**Worked problem: a target maximum zone-centre phonon frequency without LO shift among crystals that contain iodine**

Question: which of the 15 crystals that contain iodine reaches a maximum zone-centre phonon frequency without LO shift of 219.46 cm⁻¹, within 10.00 cm⁻¹? It is answered by calculating one candidate at a time with SevenNet-0 in SevenNet. For each candidate, earlier calculations provide the bulk modulus:

```
candidate,structure,bulk modulus (GPa)
RbNa2BiI6,Fm-3m,20.94
Ba2IN,R-3m,36.40
Bi4PIO4,C2/m,51.46
CsCdI3,cubic perovskite,20.40
KBaI2Br,P4/mmm,23.98
CsRbPdIBr5,Imm2,9.39
CsRb3I2Br2,I4/mmm,11.46
FeAsI,Pmn2_1,117.40
FePI,Pmn2_1,87.26
Cu2ICl,P3m1,47.26
Sc8P3I3,C2/m,58.70
Sr2I2O,Cmmm,28.81
Bi4SbIO4,C2/m,32.85
Ba6SiGeI4,Fdd2,25.47
MnHI,P6_3/mmc,24.13
```

For crystals that contain iodine, earlier results suggest that a higher bulk modulus mostly comes with a higher maximum zone-centre phonon frequency without LO shift. The candidates are picked with this in mind.

For RbNa2BiI6, the first candidate, the calculation gives 128.01 cm⁻¹. Too low. Next is Ba6SiGeI4, chosen for its higher bulk modulus of 25.47 GPa, and it gives 214.41 cm⁻¹. The search therefore ends here, after two runs, with the crystal that reaches 219.46 cm⁻¹.